At which share of Al replaced by In does YAl3 (Cu3Au type) have a mean nearest-neighbour distance of 3.183 Å? A deviation of up to 0.010 Å is accepted. The search uses PBE calculations run in the unnamed plane-wave code. Only the settings 0, 16.7, 66.7, 83.3 and 100 % are available for runs.

The first run is made at 83.3 %. It gives 3.240 Å. The result lies above the target. The direction of change is not yet known. A second run follows at 100 %. It gives 3.290 Å. The last two results define a straight line. It meets the target near 64 %. The next run is at 66.7 %, the nearest available setting, and gives 3.188 Å. The condition is fulfilled. No further runs are needed.